## Tuning the net spin moment per atom of Co (fcc) by thickness of a film with (001) faces

Target: net spin moment per atom of Co (fcc) equal to 1.738 μB, tolerance 0.005 μB. Variable: thickness of a film with (001) faces. Method: PBE. Program: SIESTA 5.4.2. Runs are available only at the following settings: 3.5, 8.8, 14.1 and 19.4 Å.

Run 1, at 19.4 Å: 1.698 μB.

The initial run, at the outermost available setting, gave a value that is too low. One side of the range is left. 14.1 Å is tried next and yields 1.706 μB.

The target has not yet been reached in the direction of the last step, so the setting is moved further, to 8.8 Å. Result: 1.735 μB.

The result agrees with the target of 1.738 μB within the tolerance. The search is complete after three runs.